Aim: a crystal among 14 films with (11-20) faces with a surface energy of 1.38 J/m², within 0.07 J/m². Method: PET-MAD-S 1.6 in UPET, one candidate at a time.

Earlier calculations give the following mean nearest-neighbour distance for the candidates.

\begin{tabular}{lrrr}
\hline
candidate & crystal structure & film & mean nearest-neighbour distance (Å) \\
\hline
MgZnSeS(11-20) & P3m1 & 10.1 Å & 2.375 \\
Si3Ge2C(11-20) & P3m1 & 7.3 Å & 2.127 \\
InAlN2(11-20) & P3m1 & 10.0 Å & 1.917 \\
Cd2HgTeS2(11-20) & P3m1 & 6.4 Å & 2.550 \\
Nb2CN(11-20) & P3m1 & 8.3 Å & 2.022 \\
CaIn2(11-20) & P6\_3/mmc & 9.7 Å & 3.042 \\
Zr2CN(11-20) & R-3m & 6.5 Å & 2.154 \\
GeSiC2(11-20) & R3m & 9.5 Å & 1.712 \\
Al2CS(11-20) & R3m & 5.2 Å & 1.986 \\
ZnSnO3(11-20) & R3c & 5.4 Å & 1.954 \\
MgCd2Te2Se(11-20) & P3m1 & 9.1 Å & 2.678 \\
AlAg(11-20) & WC type & 10.2 Å & 2.731 \\
Li2Mg4CoAu(11-20) & R-3m & 9.0 Å & 2.665 \\
InGaZnO4(11-20) & R3m & 5.0 Å & 1.934 \\
\hline
\end{tabular}

For films with (11-20) faces, earlier results show the mean nearest-neighbour distance and the surface energy mostly moving in opposite directions: a larger mean nearest-neighbour distance, a lower surface energy. I choose the candidates with this in mind.

The first candidate is MgZnSeS(11-20), which gives 0.41 J/m². Too low. The next candidate has a smaller mean nearest-neighbour distance: InAlN2(11-20) (1.917 Å). The result is 1.51 J/m². I estimate with a straight line through the last two results that the target lies at a mean nearest-neighbour distance of about 1.971 Å. The nearest remaining candidate, Al2CS(11-20) (1.986 Å), gives 1.41 J/m². This crystal is the one I was looking for, so the search ends here.